Pressure required for a target minimum optical phonon frequency in Ba2TaBiO6 (R-3)

This record addresses the following question: at which pressure does the minimum optical phonon frequency of Ba2TaBiO6 (R-3) reach 58 cm⁻¹, within 2 cm⁻¹? The answer is determined by calculations with PBEsol in the unnamed plane-wave code. The search is restricted to the computed settings, namely 0, 5, 10, 15 and 20 GPa.

The run at 10 GPa, the first of the series, gives 35 cm⁻¹.

As the result falls short of the target and its dependence is not yet known, a further run is made at 0 GPa. It gives 17 cm⁻¹.

On a straight line through the last two results, the target lies at approximately 22.8 GPa. At 20 GPa, the closest available setting, the value is 59 cm⁻¹.

This is within the tolerance, and the search ends here.